To find at which biaxial strain in the (111) plane the strain normal to the plane of BN (zinc blende) comes to -0.162 %, within 0.020 %, we ran calculations with PBEsol in Quantum ESPRESSO. Calculations can be run only at the following settings: -1, -0.5, +0.5 and +1 %.

A first run at -1 % gives 0.160 %.

The value so far is too high. Since a crystal that is stretched in a plane usually gets thinner across it, the next run moves to +0.5 %, which gives -0.079 %.

From the last two runs, a linear estimate places the target near +1.02 %. The run at +1 %, the nearest available setting, gives -0.157 %.

This is within the tolerance, so the search ends here after three runs.